At what pressure does the lattice parameter a of Ru (hcp) come to 2.6960 Å, within 0.0010 Å? This is settled by calculations with UPET 0.3.1 using PET-MAD-S 1.6. Only the settings 0, 2, 4, 6 and 8 GPa are accessible to the calculations, which restricts the comparison to these points.

The search begins at 6 GPa, where the result is 2.6826 Å. The result so far was too low, and since pressure usually shortens the lattice parameters, the next run used 4 GPa, which gave 2.6893 Å. A linear estimate based on the two latest runs gives roughly 2.0 GPa, and the calculation at the closest available setting, 2 GPa, returns 2.6963 Å. The result is therefore close enough to the target, and the search concluded after three runs.